**Target density of Sn4PbS5 (I4/mmm) and the corresponding strain along [110] under uniaxial stress**

At what strain along [110] under uniaxial stress does Sn4PbS5 (I4/mmm) have a density of 5.762 g/cm³, within 0.010 g/cm³? This is determined by calculation, using LDA in SIESTA. Calculations can only be run at the following settings: -2, -1, 0, +1 and +2 %.

The first run, at -1 %, gives 5.917 g/cm³.

The value so far is too high. Since stretching a crystal usually lowers its density, the next setting is 0 %, on the side this indicates. It gives 5.867 g/cm³.

A straight line through the last two runs suggests +2.1 %. The nearest setting that can be used is +2 %, giving 5.768 g/cm³.

This meets the target of 5.762 g/cm³ within tolerance. The search is complete after three runs.